# Finding the strain along [001] under uniaxial stress that gives In2Ge2O7 (C2/m) the wanted volume per atom

Using PBEsol in the unnamed plane-wave code, I search for the strain along [001] under uniaxial stress at which the volume per atom of In2Ge2O7 (C2/m) equals 12.917 Å³, within 0.010 Å³. The settings at which I am able to carry out runs are -2.4, -1.2, 0, +1.2 and +2.4 %.

The first run, at 0 %, gives 13.010 Å³. My result is too high at this point. Since stretching a crystal usually gives it more volume, the next setting should be -1.2 %. It gives 12.962 Å³.

Fitting a straight line through the two latest runs, I estimate -2.3 %. At -2.4 %, the closest setting available, the value is 12.916 Å³. This result lies within the tolerance of the target value, so no further run is needed.